For Sn (I4_1/amd), we search for the share of Sn replaced by Al that gives a lattice parameter c of 3.1647 Å within 0.0030 Å. The calculations use PBE in VASP 6.6.1. The available settings are 0, 3.12, 6.25 and 12.5 %, and no others.

The first run, at 0 %, gives 3.2280 Å. A first result above the target at the outermost setting leaves only one direction open. The search therefore turns to 6.25 % and finds 3.2057 Å. This moves toward the target without reaching it, so the next run lies further on, at 12.5 %. It gives 3.1636 Å. This lies within the tolerance of the target, so the search ends.